Sought is the share of As replaced by Sb at which BaPd2AsP (Cmm2) has a mean nearest-neighbour distance of 2.649 Å, within 0.003 Å. Calculations with PBEsol in VASP are used. Results can be obtained at 0, 33.3, 66.7 and 100 % and at no intermediate or additional settings.

The first run, at 100 %, gives 2.678 Å. The opening run at the outermost setting gave too high a value. The search was accordingly continued on the only side left, with 66.7 %, for which 2.649 Å was obtained. This is within the tolerance, and the search ends.